**The electron affinity of films with (100) faces that contain sulfur and the search for a target value**

Which of 9 films with (100) faces that contain sulfur has an electron affinity of 3.71 eV, within 0.08 eV? To answer this, candidates are calculated one after another with LDA in CP2K. The crystal structures had been relaxed with r2SCAN before these calculations. Earlier calculations give the following values of band gap for the candidates.

| candidate | crystal structure | film | band gap (eV) |
|---|---|---|---|
| Zn2CdSeS2(100) | I-4m2 | 4.0 Å | 2.20 |
| Zn5TeS4(100) | I-4m2 | 7.8 Å | 1.38 |
| Cd5Se4S(100) | Immm | 3.9 Å | 1.44 |
| ZnCd2Se2S(100) | I-4m2 | 6.3 Å | 1.50 |
| CdAg2SiS4(100) | I-42m | 11.0 Å | 1.03 |
| LaCuSO(100) | P4/nmm | 3.9 Å | 1.29 |
| InAgS2(100) | Pna2_1 | 10.5 Å | 0.80 |
| CsCSN(100) | Pnma | 12.3 Å | 3.91 |
| Zn5SeS4(100) | Imm2 | 5.7 Å | 2.28 |

Earlier results for films with (100) faces that contain sulfur show that those with a larger band gap mostly have a smaller electron affinity. This was used to guide the choice of the next candidate.

ZnCd2Se2S(100) is calculated first, with a result of 4.25 eV.

The result is above the target, so we choose a crystal with a larger band gap, namely Zn2CdSeS2(100) (2.20 eV). It gives 3.72 eV.

This is within the tolerance, and the search ended after two runs with this crystal.